At which biaxial strain in the (0001) plane does the density of BaAlGeH (P3m1) reach 4.890 g/cm³, within 0.010 g/cm³? This section answers the question with PBEsol calculations in Quantum ESPRESSO 7.5. Calculations are available only at -2, -1, 0, +1 and +2 %.

The first run, at +1 %, gives 4.714 g/cm³. So far the value is too low. It is known that stretching a crystal usually lowers its density. The next run accordingly used 0 % and obtained 4.770 g/cm³. A straight line through the previous two results crosses the target at about -2.1 %. Taking the nearest available setting, -2 %, yields 4.885 g/cm³. The run at -2 % gives 4.885 g/cm³, which meets the target of 4.890 g/cm³. The search took three runs.